Among 12 crystals that contain cadmium, the task is to identify a crystal whose shear modulus equals 31.78 GPa within 0.70 GPa. Each candidate in turn is calculated with PET-OMat-S in UPET.

The mean nearest-neighbour distance of each candidate, known from earlier calculations, is listed in the table below.

| candidate | mean nearest-neighbour distance (Å) |
|---|---|
| Mg4Cd4Te7Se (P3m1) | 2.775 |
| ZnCd9Hg2S12 (Cm) | 2.527 |
| BeCd4Te4Se (R3m) | 2.688 |
| CdHg6Te4Se3 (R3m) | 2.787 |
| ZnBe2CdTe3Se (Cm) | 2.441 |
| CdHgS2 (P-4m2) | 2.577 |
| Cd7Ge (P4/mmm) | 3.145 |
| AlCdAsSe (R3m) | 2.509 |
| Mg3Zn2CdTe6 (P3m1) | 2.753 |
| ZnBe2CdSe4 (Cm) | 2.329 |
| GaInCdSiAs4 (I-4) | 2.479 |
| CdCoC2S6 (R-3) | 1.876 |

The choice was guided by a trend seen in earlier results for crystals that contain cadmium, namely that a larger mean nearest-neighbour distance mostly comes with a lower shear modulus.

The first calculation is made for GaInCdSiAs4 and gives 30.47 GPa.

As this is below the target, the next candidate is ZnBe2CdSe4, whose mean nearest-neighbour distance of 2.329 Å is smaller. Its calculation yields 31.74 GPa.

This crystal is therefore the one that was sought, found after two runs.